## The density of states near the Fermi level of crystals that contain tungsten: a search for a target value

Calculations with PBEsol in the unnamed plane-wave code are used to search 9 crystals that contain tungsten. The target is a density of states near the Fermi level of 0.45 states/eV per atom, with a tolerance of 0.02 states/eV per atom. One candidate is calculated at a time. For every candidate, the mean atomic mass is already known. The table lists it.

```
candidate,mean atomic mass (u)
Ti3W5 (Im-3m),133
TaW (P2/m),182
TaNbRu3W (P4mm),127
TaWMoC2 (R3m),97
TiWCN (P4/mmm),64
CoNi2W2Si4 (P3m1),73
RuW (P4/mmm),142
ZrAlWC (P6_3mc),79
Ta4W3 (R-3m),182
```

The choice is guided by a trend. For crystals that contain tungsten, those with a higher mean atomic mass mostly show a higher density of states near the Fermi level. First, RuW is calculated. Its density of states near the Fermi level is 0.97 states/eV per atom. Too high. We move to a lower mean atomic mass and select CoNi2W2Si4, with 73 u. There the value is 0.32 states/eV per atom. Drawing a straight line through the last two points, we expect the target at a mean atomic mass of roughly 87 u. We take ZrAlWC (79 u), the nearest remaining. The result is 0.45 states/eV per atom. With this result the target is met. The search ends here.